### A screen of crystals that contain niobium for a chosen formation energy

We search 14 crystals that contain niobium for one with a formation energy of -0.449 eV/atom to within 0.100 eV/atom. Candidates are calculated one after another using r2SCAN in the unnamed plane-wave code. Values of the mean nearest-neighbour distance are already available for all candidates from earlier calculations and are summarized in the following table.

```
candidate	structure	mean nearest-neighbour distance (Å)
HfNbC2	R-3m	2.267
Hf2TaNbGe4	Pmmm	2.669
Nb2W3	Fmmm	2.750
Nb4AlSiN2	P-6m2	2.336
ZrNb5N6	P-6m2	2.211
TaNbH2O6	R-3	1.566
TaNbMo2	P2/m	2.754
Na2TaNbO6	R3	2.005
HfNb2N3	C2/m	2.186
NbCr2CN2	P3m1	2.062
NbV2As	Ama2	2.488
BaSr3Nb2Al2O12	I4mm	2.094
Rb2TaNbO6	P4/mmm	2.184
Nb2CuRu	I4/mmm	2.760
```

Earlier results for crystals that contain niobium show that those with a larger mean nearest-neighbour distance mostly have a higher formation energy. This tendency guides the choice among the candidates.

1. Starting with BaSr3Nb2Al2O12, we obtain a formation energy of -3.218 eV/atom.
2. Since the result is too low, the next candidate should have a larger mean nearest-neighbour distance. We choose Nb2CuRu, with 2.760 Å, and obtain -0.078 eV/atom.
3. From the last two results, a linear estimate suggests a mean nearest-neighbour distance of about 2.681 Å. We therefore calculate Hf2TaNbGe4, whose mean nearest-neighbour distance of 2.669 Å is the closest left, and obtain -0.294 eV/atom.
4. A linear estimate from the last two results places the target near a mean nearest-neighbour distance of 2.604 Å. The closest remaining candidate is NbV2As (2.488 Å), which yields -0.435 eV/atom.

This crystal is therefore the one that was sought, and the search ends after four runs.